Matching a band gap within crystals of four elements

We search 15 crystals of four elements for a band gap of 3.26 eV within 0.20 eV, running MS2 in GPAW for one candidate after another. The crystal structures were relaxed beforehand with PBE. The mean atomic mass is available for each candidate beforehand:

```
candidate	mean atomic mass (u)
GeBiSbTe4 (I-4m2)	131
B6As2PN3 (P31m)	24
Al2GaInO6 (R3)	33
TiMoBi2O8 (C2)	57
KTlSnF6 (P3m1)	53
Li2TaNbO6 (C2)	38
ScAlBr5Cl (P1)	63
Ga3In3SbP5 (Pm)	69
CsLaAl2As2 (Pm)	79
Zr2HfTaGe4 (Pmmm)	104
GeSnSeS (P4/mmm)	76
Al2GaSb2As (P3m1)	74
TlAuSnF6 (P3m1)	70
AlGa2InP4 (Cm)	51
Al3Ga2SbP4 (Cm)	47
```

Earlier results for crystals of four elements show that those with a higher mean atomic mass mostly have a smaller band gap. This guides the choice of the next candidate.

Starting with Zr2HfTaGe4, we obtain a band gap of 0.00 eV.

Too low. The next candidate, Al3Ga2SbP4, has a lower mean atomic mass of 47 u and gives 1.04 eV.

The value falls short. Al2GaInO6, with a lower mean atomic mass of 33 u, is tried next and gives 3.21 eV.

With this result, the sought crystal is found and the search is complete.